## A crystal with a given band gap among crystals that contain tellurium

Among 9 crystals that contain tellurium, we look for one with a band gap of 2.07 eV, to within 0.09 eV. Candidates are calculated one after another with PBE0@PBE in GPAW. Before these calculations, all structures were relaxed with a different method, PBEsol. Known values of the mean atomic mass for the candidates are listed here.

```
candidate,mean atomic mass (u)
Cd2TeSe (P-4m2),107.85
Cd6TeSe5 (R3),99.74
WTeO6 (Fm-3m),50.93
GeTe2O6 (P2_1/c),47.09
LiSbTe2 (R-3m),95.97
Mg4TeO7 (F-43m),28.07
MgZnCd2Te4 (I-4),103.11
CaPbTe2 (R-3m),125.62
Y2Tl2TeS3 (Cm),101.29
```

Guide for the search: in earlier results for crystals that contain tellurium, a higher mean atomic mass mostly came with a smaller band gap.

1. The first candidate is Mg4TeO7, with a band gap of 3.16 eV.
2. This is too high, so the next candidate has a higher mean atomic mass: WTeO6, at 50.93 u. It gives 4.22 eV.
3. Against the rule of thumb, WTeO6 moved the value away from the target. The mean atomic mass alone does not decide the outcome. To bring the value down, we try Cd2TeSe, with a mean atomic mass of 107.85 u, which is higher. It returns 1.99 eV.

Its value matches the target of 2.07 eV within the tolerance, so this is the crystal we were looking for.